I looked for a crystal among 9 crystals of space group Cm whose minimum direct gap is 3.272 eV, allowing 0.090 eV either way, using PBEsol in the unnamed code on one candidate at a time. From earlier calculations I already have the formation energy for every candidate, listed below.

| candidate | formation energy (eV/atom) |
|---|---|
| Al3Ga2InN6 | −0.89 |
| Mg3Al2SnO8 | −2.63 |
| Ca5CdO6 | −2.64 |
| YScO3 | −3.51 |
| ZnCdTe2 | −0.38 |
| TaVMoO8 | −2.35 |
| Al7Sb4As3 | −0.23 |
| HfTiO4 | −3.27 |
| B3SbAsP | 0.02 |

For crystals of space group Cm, earlier results suggest that the minimum direct gap is mostly smaller when the formation energy is higher. I pick the next candidate with this in mind.

For Ca5CdO6, the first candidate, I get 2.428 eV. That is too low, so I take a crystal with a lower formation energy: YScO3, with −3.51 eV/atom. It gives 3.795 eV. Going by a straight line through the last two results, the target lies near a formation energy of −3.18 eV/atom. The closest remaining candidate is HfTiO4, at −3.27 eV/atom, which gives 3.258 eV. So this is the one, found after three runs.